Search among crystals that contain silicon for a target band gap

We search 13 crystals that contain silicon for a band gap of 5.83 eV, within 0.20 eV. Each candidate is calculated in turn with revPBE in GPAW. The geometries used here come from a prior PBE relaxation.

Known values of the mean atomic mass for all candidates:

| candidate | mean atomic mass (u) |
|---|---|
| HfSi5N8 (Pm) | 31 |
| CoNi2PtSi4 (P2_1/m) | 60 |
| HfSi2O6 (C2) | 37 |
| ZnSiAs2 (R3m) | 61 |
| Zr2Mo2Si3Ge (Pm) | 66 |
| Ti3SiO8 (C2/m) | 25 |
| SiO2 (P4_12_12) | 20 |
| CoSi (P2_13) | 44 |
| Si2SnO6 (C2) | 30 |
| LaCu2Si2 (I4/mmm) | 64 |
| CoNi3Si8 (Pm-3m) | 38 |
| SiGeO4 (P-42_1m) | 27 |
| MgSiO3 (Ibam) | 20 |

Among crystals that contain silicon, earlier results link a higher mean atomic mass to a smaller band gap in most cases. We use this to choose.

1. LaCu2Si2 is calculated first. The band gap is 0.00 eV.
2. The value is below the target, so we pick a lower mean atomic mass. SiO2 has 20 u and gives 5.74 eV.

That is within the tolerance, so this crystal is the one sought. The search took two runs.